Calculations with SevenNet-0 in SevenNet were used to find the share of Hf replaced by Zr at which HfSnSe4 (single layer) attains a mean nearest-neighbour distance of 2.6995 Å, within 0.0010 Å. Runs are restricted to the settings 0, 33.3, 66.7 and 100 %.

Initially, a value of 2.7098 Å was obtained at 66.7 %. The result exceeds the target. Since one run cannot indicate the direction, a further run was made at 0 %, which yielded 2.7002 Å. This lies within the tolerance, and the search was ended after two runs.